Which of 12 crystals with the cubic perovskite structure reaches a band gap of 1.479 eV, within 0.100 eV? To answer this, the band gap is computed with revPBE in GPAW 26.7.0 for one candidate at a time. These calculations start from structures relaxed in a preceding step with PBEsol. For all candidates the mean atomic mass is known in advance, as the following table shows.

```json
[
  {"candidate": "SrSnO3", "mean atomic mass (u)": 50.9},
  {"candidate": "HfPbO3", "mean atomic mass (u)": 86.7},
  {"candidate": "AlCoO3", "mean atomic mass (u)": 26.8},
  {"candidate": "PbZrO3", "mean atomic mass (u)": 69.3},
  {"candidate": "GaCoO3", "mean atomic mass (u)": 35.3},
  {"candidate": "ScBiO3", "mean atomic mass (u)": 60.4},
  {"candidate": "InCoO3", "mean atomic mass (u)": 44.4},
  {"candidate": "SrRuO3", "mean atomic mass (u)": 47.3},
  {"candidate": "SrNbO3", "mean atomic mass (u)": 45.7},
  {"candidate": "SrTiO3", "mean atomic mass (u)": 36.7},
  {"candidate": "SrHfO3", "mean atomic mass (u)": 62.8},
  {"candidate": "BaTiO3", "mean atomic mass (u)": 46.6}
]
```

In earlier results for crystals with the cubic perovskite structure, crystals whose mean atomic mass is higher mostly have a band gap that is larger, which serves as a guide for the selection. The first calculation, for GaCoO3, yields 0.000 eV. Since the result lies below the target, a crystal with a higher mean atomic mass is taken next: SrSnO3, at 50.9 u, which gives 1.510 eV. This crystal is therefore the one the search was looking for, and the search ends after two runs.